**Searching among crystals of space group Pmn2_1 for a given Debye temperature**

This search runs through 13 crystals of space group Pmn2_1 to find a Debye temperature of 321.9 K, allowing 10.0 K. Calculations with MACE-MPA-0 in MACE 0.3.16 are done for one crystal at a time.

Earlier calculations provide the following volume per atom for the candidates.

<table>
<tr><th>candidate</th><th>volume per atom (Å³)</th></tr>
<tr><td>CoIrSiGe</td><td>14.00</td></tr>
<tr><td>MnCo2WP2</td><td>11.58</td></tr>
<tr><td>PdPtSiGe</td><td>15.79</td></tr>
<tr><td>Ni2SiGe</td><td>12.85</td></tr>
<tr><td>PtIrSiGe</td><td>15.54</td></tr>
<tr><td>Pd2SiGe</td><td>15.52</td></tr>
<tr><td>HfNbO4</td><td>20.55</td></tr>
<tr><td>CoPdSi2</td><td>13.21</td></tr>
<tr><td>Ti2NiIrSi2</td><td>14.05</td></tr>
<tr><td>TiNb2MnP2</td><td>14.12</td></tr>
<tr><td>GaInSb2</td><td>32.80</td></tr>
<tr><td>NbCo2MoSi2</td><td>12.91</td></tr>
<tr><td>Pt2SiGe</td><td>15.96</td></tr>
</table>

For crystals of space group Pmn2_1, earlier results indicate that the Debye temperature is mostly lower where the volume per atom is larger. This serves as a guide.

The first candidate is TiNb2MnP2. Its Debye temperature comes out as 495.7 K. Since the value is too high, the search moves to a larger volume per atom. Pt2SiGe, with 15.96 Å³, gives 273.1 K. A straight line through the two most recent points reaches the target at a volume per atom of roughly 15.56 Å³. The nearest candidate left is PtIrSiGe, at 15.54 Å³, and its result is 317.6 K. This crystal is the one sought, and the search ends.